# A worked search through crystals of space group Pmmm for a given Fermi velocity

The question is which of 13 crystals of space group Pmmm has a Fermi velocity of 2.674 ×10⁵ m/s, within 0.100 ×10⁵ m/s. It is answered by calculating the Fermi velocity of the candidates one by one, with PBE in GPAW 26.7.0.

Before the search is started, the known values of volume per atom for the candidates are listed, taken from earlier calculations.

```
candidate  volume per atom (Å³)
CaCuTeO                  23.151
Co2NiPt                  12.313
NiPtW2                   14.567
NbW2Mo                   16.404
TiAl2Mo                  15.671
TiCoCu2                  12.536
Co2NiPd                  12.205
CaCuSO                   16.825
CaCuSeO                  19.043
Ta2AgAu                  17.667
NbAlCoNi                 13.316
MnFePdPt                 14.464
NbCoRuMo                 14.426
```

Earlier results for crystals of space group Pmmm show that those with a larger volume per atom mostly have a higher Fermi velocity. This is used to guide the choice of the next candidate. The search is started with TiCoCu2. Its Fermi velocity comes out as 3.202 ×10⁵ m/s. The result lies above the target. For this reason Co2NiPd is taken next, as its volume per atom is smaller (12.205 Å³). A value of 2.665 ×10⁵ m/s is obtained. Since the result is close enough to the target, 2.674 ×10⁵ m/s, this crystal is taken as the answer.